Which of 13 crystals that contain carbon has a shear modulus of 110.2 GPa, within 6.0 GPa? The shear modulus is calculated for one candidate at a time, with MACE-MPA-0 in MACE. The volume per atom of every candidate is known from earlier calculations. It is listed in the following table.

\begin{tabular}{lrr}
\hline
candidate & structure & volume per atom (Å³) \\
\hline
Ta3W3C4 & P3m1 & 12.3 \\
Hf3TiC3N & R3m & 11.9 \\
WMo4C5 & Amm2 & 10.3 \\
Pd5PtC2 & C2 & 13.6 \\
ZrAlWC & P6\_3mc & 14.9 \\
Ta3WC4 & Pm-3m & 11.0 \\
TiCrC2 & R-3m & 8.9 \\
TaVSiC & R3m & 13.0 \\
Hf6AlSiC4 & P-6m2 & 14.9 \\
ZnHgC2O6 & R-3 & 11.2 \\
TaNbV2C4 & P4/mmm & 10.2 \\
In3Ni9C & P4/mmm & 12.5 \\
NbCrW2C4 & Pmm2 & 10.2 \\
\hline
\end{tabular}

Earlier results for crystals that contain carbon suggest a rule. A larger volume per atom mostly comes with a lower shear modulus. Candidates were chosen with this in mind.

1. The first candidate is TaNbV2C4. Its shear modulus is 182.9 GPa.
2. This exceeds the target. Ta3W3C4 is chosen next, since its volume per atom of 12.3 Å³ is larger. The result is 110.1 GPa.

Ta3W3C4 meets the target with 110.1 GPa. The search took two runs.